Screening crystals that contain nitrogen for a chosen shear modulus

This search covers 9 crystals that contain nitrogen. The target is a shear modulus of 29.0 GPa, within 3.0 GPa, and each candidate gets its own SevenNet-0 run in SevenNet.

Earlier calculations provide the following values of volume per atom for the candidates.

```json
[
  {"candidate": "CrMo2N (P6_3/mmc)", "volume per atom (Å³)": 12.2},
  {"candidate": "Al4GaN5 (C2/m)", "volume per atom (Å³)": 8.5},
  {"candidate": "V6CN2 (P-31m)", "volume per atom (Å³)": 10.7},
  {"candidate": "ZrHf2TiN4 (R3m)", "volume per atom (Å³)": 11.3},
  {"candidate": "Si3GeN4O2 (P1)", "volume per atom (Å³)": 12.6},
  {"candidate": "HfTiCN (P4/mmm)", "volume per atom (Å³)": 11.1},
  {"candidate": "Zr3Ge3N8 (R-3m)", "volume per atom (Å³)": 12.1},
  {"candidate": "YSc2In2N5 (Immm)", "volume per atom (Å³)": 12.8},
  {"candidate": "TaVN2 (Imm2)", "volume per atom (Å³)": 10.2}
]
```

Earlier results for crystals that contain nitrogen show that a larger volume per atom mostly goes with a lower shear modulus. This guides the choice.

We calculate V6CN2 first and get 71.8 GPa. Since the result is too high, the next candidate has a larger volume per atom: CrMo2N, at 12.2 Å³, giving 27.1 GPa. CrMo2N gives 27.1 GPa, close enough to 29.0 GPa. Total: two runs.